# Searching among crystals that contain tellurium for a wanted maximum lasting d-shell moment

The question here was which of the 11 crystals that contain tellurium reaches a maximum lasting d-shell moment of 4.308 μB to within 0.008 μB. I used PBEsol+DMFT in w2dynamics and calculated the candidates one after the other. Before these calculations, I had relaxed the crystal structures with r2SCAN. The calculations assume a paramagnet at 600 K. The following table shows the maximum instantaneous d-shell moment of the candidates, as known from earlier calculations.

```
candidate,max. instantaneous moment of a d shell (μB)
NbTe4 (P4/mcc),1.74
PdPtTe4 (P-3m1),0.82
CoTe2 (CdI2 type),1.33
PdTeSe (P3m1),0.87
MgNi2Te3 (P6_322),1.01
ZrRuTe (half-Heusler),1.42
PdPt3Te3Se5 (R3),0.77
MnCu2GeTe4 (I-42m),4.36
TiTe (WC type),1.71
TiPdTe4 (P-3m1),1.56
Hf5TiTe6 (P-62m),1.69
```

Earlier results for crystals that contain tellurium show that those with a larger maximum instantaneous d-shell moment mostly have a larger maximum lasting d-shell moment. I used this to guide my choice.

I started with PdTeSe, which gave 0.033 μB. Because the result was too low, I looked for a larger maximum instantaneous d-shell moment and chose MnCu2GeTe4 at 4.36 μB. I got 4.303 μB. So this is the crystal I was searching for, and I stopped at this point.